**Selection of a crystal with a target band gap from crystals of space group P-42m**

The question addressed here is which of 13 crystals of space group P-42m has a band gap of 0.84 eV, within 0.10 eV. The band gap is calculated with PBE in VASP 6.6.1, one candidate at a time.

Earlier calculations provide the formation energy for each candidate, as given in the following table.

| candidate | formation energy (eV/atom) |
|---|---|
| ScAl5Ga2N8 | -1.15 |
| NaCa2LaTi4O12 | -3.10 |
| Al2GaInN4 | -0.73 |
| Zn3Cd3As4 | 0.05 |
| MgZn2CdSe2S2 | -0.85 |
| ScGa6InN8 | -0.48 |
| BaLi2I4 | -1.49 |
| CaLi2I4 | -1.44 |
| GeSnC6 | 1.20 |
| Li6WSiSe8 | -0.84 |
| AlGa6InN8 | -0.49 |
| CaZn6CdS8 | -0.88 |
| NaLi2ZrCuSe4 | -1.07 |

Among crystals of space group P-42m, a higher formation energy has mostly gone with a smaller band gap in earlier results, and the search makes use of this.

For NaCa2LaTi4O12, the first candidate, the calculated band gap is 1.88 eV.

Since the value is too high, a candidate with a higher formation energy follows, namely BaLi2I4 with -1.49 eV/atom. The calculation gives 3.69 eV.

The value obtained for BaLi2I4 departs from the target rather than approaching it. This shows that the formation energy is not the only relevant factor, and further candidates are considered. With the value too high, GeSnC6 is chosen next for its higher formation energy of 1.20 eV/atom. Its result is 0.85 eV.

This crystal is the one looked for, and no further candidates need to be examined.